A search over the strain along [11-20] under uniaxial stress for the transverse strain of WO3 (P6/mmm)

The transverse strain of WO3 (P6/mmm) depends on the strain along [11-20] under uniaxial stress, and the task is to find the setting at which it equals 0.151 % within 0.030 %. All calculations use PBEsol in the unnamed code. Runs can be carried out only at -2.4, -1.2, +1.2 and +2.4 %, so the answer has to be found among these settings.

The search begins at -2.4 %, where the result is 0.333 %.

So far the value is too high. Since a crystal that is stretched in one direction usually shrinks across it, the next setting should lie on the side that corrects this, and +1.2 % was chosen. It gave -0.163 %.

Drawing a straight line through the last two runs places the target near -1.1 %. The closest setting that can be used is -1.2 %, and there the result is 0.164 %.

This is within the tolerance, and the search ends here after three runs.

All runs described in this section appear in the following table, listed in the sequence in which they were made.

| strain (%) | transverse strain (%) |
|---|---|
| -2.4 | 0.333 |
| 1.2 | -0.163 |
| -1.2 | 0.164 |